**Biaxial strain in the (001) plane as a control on the Fermi velocity of GeSb (rock salt)**

To determine the biaxial strain in the (001) plane that gives GeSb (rock salt) a Fermi velocity of 12.97 ×10⁵ m/s (within 0.04 ×10⁵ m/s), I performed calculations with RPBE+SOC in VASP. The atomic positions and cell shapes are those obtained by an earlier relaxation with PBE. Calculations are available only at the following settings: 0, +1, +2 and +3 %.

I started the search at 0 %, where the value comes out as 13.65 ×10⁵ m/s.

I began at one end of the range of settings, and the result there was too high. All remaining candidates lie on the opposite side, so the second run uses +2 %. It gives 13.27 ×10⁵ m/s.

A straight line through the last two runs reaches the target at about +3.6 %. The nearest available setting is +3 %, and there I obtain 12.94 ×10⁵ m/s.

With this result inside the tolerance, no further runs are needed. The search took three runs.